# Surface energy of films with (10-10) faces and selection of a candidate

A crystal with a surface energy of 0.62 J/m², within a tolerance of 0.06 J/m², is sought among 13 films with (10-10) faces. Calculations are performed one crystal at a time, with LDA in VASP 6.6.1.

Values of mean nearest-neighbour distance from earlier calculations are given for all candidates in the following table.

```
candidate       crystal structure    film  mean nearest-neighbour distance (Å)
CoAgSb2(10-10)              P-3m1  10.4 Å                                2.537
SmTe(10-10)             NiAs type   3.8 Å                                3.066
CdTe(10-10)              wurtzite  15.7 Å                                2.750
InSb(10-10)              wurtzite  11.8 Å                                2.772
CuPtSn2(10-10)              P-3m1   3.5 Å                                2.579
LiCu2Sn(10-10)           P6_3/mmc  10.9 Å                                2.442
GaP(10-10)               wurtzite   9.9 Å                                2.294
CuSn(10-10)             NiAs type  10.6 Å                                2.538
Mg2Sn(10-10)                P-62m  14.6 Å                                3.021
CuO(10-10)               wurtzite  10.8 Å                                1.857
Cs2ICl(10-10)                R-3m  10.1 Å                                3.346
MoN(10-10)              NiAs type  10.0 Å                                2.102
TaVC2(10-10)                 R-3m   4.4 Å                                2.006
```

For films with (10-10) faces, earlier results indicate that the surface energy is mostly lower where the mean nearest-neighbour distance is larger. The candidates are chosen on this basis.

Starting with LiCu2Sn(10-10), a value of 1.73 J/m² was obtained.

To bring the value down, the search moved to a larger mean nearest-neighbour distance: Mg2Sn(10-10), with 3.021 Å, gave 0.65 J/m².

The result lies within the tolerance, and the crystal is taken as the one that was looked for.